# Step by step: choosing the pressure for a wanted volume per atom in Ge2CO6 (C222)

In this example, the question is at which pressure the volume per atom of Ge2CO6 (C222) reaches 12.524 Å³, within 0.040 Å³. To answer it, we run calculations with r2SCAN in the unnamed code. For this question, the allowed settings are 0, 2.5, 5 and 7.5 GPa. A run at any other setting is not possible.

To begin, a run at 0 GPa yields 13.003 Å³. So far the value is too high. Since pressure lowers the volume per atom, the next setting should lie on the side this points to, so we try 5 GPa. It gives 12.502 Å³. Here the result matches the target of 12.524 Å³ within the tolerance, and the search ends.